The question for SiO2 (C2) is which share of O replaced by N puts its lattice parameter c at 6.80 Å, allowing 0.01 Å either way. We find out with MACE-MPA-0 calculations in MACE. The settings available for the runs were 0, 4.17, 6.25 and 12.5 %, and no others.

The first run, at 4.17 %, gives 6.88 Å. This is too high, but a single point does not show the direction, so we make a second run at 6.25 %. The result is 6.92 Å.

Going by a straight line through the last two runs, the target lies at about 0.0 %. So the next run is at 0 %, the nearest possible setting, which gives 6.80 Å. That is close enough to the target of 6.80 Å, and the search stops after three runs.

Below is the full list of runs from this part of the work, in chronological order.

| share replaced (%) | c (Å) |
|---|---|
| 4.17 | 6.88 |
| 6.25 | 6.92 |
| 0 | 6.80 |